# Choice of strain along [0001] under uniaxial stress for a target mean nearest-neighbour distance in Si2GeSn (R3m)

Task: find the strain along [0001] under uniaxial stress that brings the mean nearest-neighbour distance of Si2GeSn (R3m) to 2.463 Å (tolerance 0.001 Å). Method: PBEsol, program: SIESTA. Only the following settings are available for calculation: -1, -0.5, 0, +0.5 and +1 %.

The search begins at −1 %, where the value is 2.453 Å. The value so far is too low. Since stretching a crystal usually moves its atoms apart, the next run uses −0.5 %. It gives 2.456 Å. The linear estimate from the last two runs is about +0.67 %. The next run is at the nearest setting, +0.5 %, and gives 2.463 Å. The result lies within the tolerance, and the search stops here, after three runs.